The target is a minimum optical phonon frequency of 72 cm⁻¹ within 6 cm⁻¹. Candidates are 10 crystals of three elements, calculated successively with LDA in CP2K 2026.2. The volume per atom of each candidate is known from earlier calculations, as listed below.

| candidate | structure | volume per atom (Å³) |
|---|---|---|
| AgInTe2 | P3m1 | 32.73 |
| CaMnZn | P4/nmm | 19.50 |
| ScAl2N3 | P3m1 | 11.38 |
| Ga2GeTe4 | R-3m | 25.88 |
| GaNO4 | I-4 | 10.58 |
| Ga2PN | R3m | 15.29 |
| B3AsO6 | C2 | 10.45 |
| Ti3InC | Pm-3m | 14.42 |
| MoGeO4 | Cmmm | 9.93 |
| Hg3SeS2 | I-4m2 | 25.87 |

Earlier results for crystals of three elements show that a larger volume per atom mostly goes with a lower minimum optical phonon frequency, which guides the choice.

For GaNO4, the first candidate, the minimum optical phonon frequency is 159 cm⁻¹.

Too high. A larger volume per atom is needed, so Hg3SeS2 (volume per atom 25.87 Å³) is calculated, giving 21 cm⁻¹.

Linear estimation suggests a volume per atom of about 20.22 Å³. Among those left, CaMnZn (19.50 Å³) is closest, with a result of 108 cm⁻¹.

No untried candidate has a volume per atom between 19.50 Å³ and 25.87 Å³, the interval implied by the results so far and by the rule guiding the search. The search therefore ends without a match. The closest result is 108 cm⁻¹, for CaMnZn.